For Al2Ni (Immm), I'm looking for the thickness of a film with (001) faces that gives a density of states near the Fermi level of 0.44 states/eV per atom ± 0.01 states/eV per atom, using r2SCAN in VASP. Before these calculations, the structures had been relaxed with PBE. Calculations were possible at 4, 8, 12 and 16 Å, and at no other settings.

The first calculation, at 8 Å, gives 0.49 states/eV per atom. Above target. To see which way to go, the next run is at 4 Å, with 0.70 states/eV per atom. That step went the wrong way. Trying 12 Å on the other side gives 0.46 states/eV per atom. The last step went the right way but not far enough, so next is 16 Å, further on. It gives 0.43 states/eV per atom. Close enough to the target of 0.44 states/eV per atom. Done after four runs.